In this example we had 11 crystals of space group R3m and wanted to find one with a minimum direct gap of 1.718 eV, within 0.100 eV. We calculated the minimum direct gap with HSE06@PBE in GPAW 26.7.0, one candidate at a time. The structures used here came from an earlier relaxation with LDA. The table below lists the mean atomic mass of each candidate, which was already known before the search.

<table>
<tr><th>candidate</th><th>mean atomic mass (u)</th></tr>
<tr><td>Si2GeN4</td><td>26.40</td></tr>
<tr><td>YAlAsP</td><td>55.45</td></tr>
<tr><td>MgPbS2</td><td>73.91</td></tr>
<tr><td>NaCNO</td><td>16.25</td></tr>
<tr><td>CaSnO3</td><td>41.36</td></tr>
<tr><td>MgSnTeS</td><td>75.67</td></tr>
<tr><td>Mg2SeS</td><td>39.91</td></tr>
<tr><td>Ge2SeS</td><td>64.07</td></tr>
<tr><td>GaBP2</td><td>35.62</td></tr>
<tr><td>Hf2AgIrSn2</td><td>149.08</td></tr>
<tr><td>CdPbSe2</td><td>119.39</td></tr>
</table>

Our choice was guided by earlier results for crystals of space group R3m. In those, a higher mean atomic mass had mostly come with a smaller minimum direct gap.

The search started with NaCNO. The calculation gave 6.223 eV. Too high. We moved to a crystal with a higher mean atomic mass and chose CdPbSe2, at 119.39 u. Its result was 2.192 eV. The last value was too high, so we looked for a higher mean atomic mass. With 149.08 u, Hf2AgIrSn2 fit, and it gave 1.712 eV. Since this matched the target of 1.718 eV closely enough, we had found the crystal we wanted.